To establish the biaxial strain in the (001) plane at which the in-plane stress of W3Mo2N5 (Cm) equaled −6.284 GPa to within 0.600 GPa, a series of PET-OMat-S calculations was run in UPET. Only the settings -1, -0.5, +0.5 and +1 % were available for the calculations.

The starting point was +1 %, with a result of 4.698 GPa. The next step followed from the fact that more stretching needs more tensile stress. Given that the value so far was too high, −0.5 % was evaluated and produced −3.415 GPa. A straight line through the last two runs reached the target at about −1.03 %. The nearest available setting, −1 %, gave −6.341 GPa. This met the target of −6.284 GPa within the tolerance, completing the search after three runs.